The task: find the number of layers at which the band gap of AlCl3 (C2/m) comes to 5.34 eV, within 0.02 eV. The runs use PBE+D3(BJ) in Quantum ESPRESSO 7.5. Each run must use one of the listed settings. These are 1, 2, 3 and 5 layers.

The first run, at 5 layers, gives 5.18 eV.

Because the first run sat at the end of the range and came out too low, only one side can be searched. 3 layers is tried next. It yields 5.25 eV.

That step went the right way, but not far enough. So 1 layer, further on, comes next. It gives 5.54 eV.

One side of the target is at 1 layer, the other at 3 layers. The run at 2 layers, between them, gives 5.34 eV.

It meets the tolerance. In total the search took four runs.